## Biaxial strain in the (0001) plane needed for a target density in Zn2GaInO5 (P6_3/mmc)

The biaxial strain in the (0001) plane giving Zn2GaInO5 (P6_3/mmc) a density of 5.791 g/cm³ (within 0.020 g/cm³) is sought. Each run uses PBE in VASP. Runs are available only at 0, +1.5, +3 and +4.5 %.

Run 1, at 0 %: 5.944 g/cm³. Value so far is too high. Since stretching a crystal usually lowers its density, the next setting is +1.5 %, which gives 5.849 g/cm³. Estimate by straight line: +2.4 %. Next run at +3 %: 5.759 g/cm³. Search ends without a match. The target, 5.791 g/cm³, falls between the results for the adjacent settings +1.5 % and +3 %, and both miss the tolerance. +3 % comes closest with 5.759 g/cm³. A straight line between them crosses the target near +2.5 %.

The runs so far are listed below in chronological order.

| strain (%) | density (g/cm³) |
|---|---|
| 0 | 5.944 |
| 1.5 | 5.849 |
| 3 | 5.759 |